The task is to find, among 8 crystals that contain silicon, a crystal with a band gap of 2.243 eV, to within 0.090 eV. Each candidate is calculated separately with PBEsol in CP2K 2026.2. We start from values found in earlier calculations. The following table gives the formation energy for each candidate.

```
candidate    structure  formation energy (eV/atom)
HfTiSi2           Pmmm                     -0.5789
Cd4SiSnO8        F-43m                     -1.4661
SnSiO4              Cc                     -1.9259
NiWSi2          P4/mmm                     -0.1590
Ru3Si2           P-6m2                     -0.1054
Si2CN4          P2_1/m                     -0.5894
Co6Ni2SiGe3       P3m1                     -0.1550
CoNi3Si2Ge2         Pm                     -0.4234
```

A trend from earlier results guides the choice. Among crystals that contain silicon, those whose formation energy is higher mostly have a band gap that is smaller.

The first candidate is CoNi3Si2Ge2, which gives 0.000 eV. Too low. To bring the value up, we move to a lower formation energy. The next candidate is Cd4SiSnO8 with -1.4661 eV/atom, and it gives 0.411 eV. The result falls short of the target. So we look for a lower formation energy and take SnSiO4, with -1.9259 eV/atom. Its result is 2.762 eV. No crystal turned up this time. Taken together, the results and the search rule point to a formation energy between -1.9259 eV/atom and -1.4661 eV/atom. Yet every candidate still untried lies outside that interval. So the search closes here, and the best result remains that of SnSiO4, with 2.762 eV.